For GeO2 (rutile), we look for the thickness of a film with (101) faces that brings the mean nearest-neighbour distance to 1.76 Å, to within 0.01 Å, using rigid-ion Morse calculations in LAMMPS 22 Jul 2025. For this, the options are 4.8, 7.3, 9.7 and 12.1 Å, with nothing outside that list.

At 7.3 Å, the first result is 1.82 Å.

Since the result is above the target and one run cannot show the way, the next run is at 4.8 Å. It comes out at 1.76 Å. This result is within tolerance, and the search is done.